The goal is to find the share of Na replaced by Rb that brings the lattice parameter a of NaO3 (I4/mcm) to 9.0049 Å, with a tolerance of 0.0200 Å. Each run is a PBE calculation in SIESTA 5.4.2. The available runs cover 0, 25, 75 and 100 %, and no other settings.

At 100 %, the first calculation gives 9.0570 Å. Our first run sat at the end of the range of settings, and its value came out too high. Only settings on one side remain, so we try 25 % next, which gives 8.3200 Å. We know the target lies between the results at 25 % and 100 %. So we calculate at 75 %, between these two, and obtain 8.9421 Å. The search ends without a match. The target of 9.0049 Å lies between the results for 75 % and 100 %, which are neighbours among the available settings, and both miss the tolerance. Of the two, 100 % comes closest with 9.0570 Å. Drawing a straight line between them puts the target at about 89 %.